Which of 10 crystals of four elements has a maximum zone-centre phonon frequency without LO shift of 437.9 cm⁻¹ within 20.0 cm⁻¹? To answer this, candidates were calculated one after another using PBEsol as implemented in GPAW.

Known values of mean atomic mass for the candidates are collected in the table below.

```
candidate	structure	mean atomic mass (u)
MgGeTeSe	P4/mmm	75.9
Ba2TiPbO6	P4/mmm	62.6
TiNbAlW	P4mm	87.9
Ti2Pt2SiGe	R3m	97.8
TiMo2SiC4	P3m1	39.5
NaLiHgTe2	P-4m2	97.1
CsRbNiF6	F-43m	43.5
TaSiSnC	Pmm2	84.9
ScCuTeO	Pmm2	63.0
ZnAgPS4	I-4	47.5
```

For crystals of four elements, earlier calculations indicate that the maximum zone-centre phonon frequency without LO shift is mostly lower where the mean atomic mass is higher. This relation informed the order in which candidates were examined. For CsRbNiF6, taken first, the result is 637.2 cm⁻¹. As the result exceeds the target, we turned to ScCuTeO, whose mean atomic mass is higher (63.0 u). The calculated value is 439.9 cm⁻¹. This is the crystal sought, identified after two runs.